For K2InTl (F-43m), the strain along [110] under uniaxial stress is sought at which the Fermi velocity equals 5.417 ×10⁵ m/s to within 0.009 ×10⁵ m/s. The runs were made in VASP 6.6.1 with PBE. Calculations can be carried out only at the following settings: -2.4, -1.6, -0.8 and 0 %.

A first run was made at 0 %, giving 5.464 ×10⁵ m/s. Since the first run, at an extreme setting, gave a value that was too high, the settings on one side only are left. The next run is made with -1.6 %, giving 5.356 ×10⁵ m/s. A linear estimate from the last two runs places the target near -0.70 %. The closest available setting is -0.8 %, where 5.415 ×10⁵ m/s was obtained. This agrees with the target of 5.417 ×10⁵ m/s within the tolerance. The search is therefore completed, after three runs.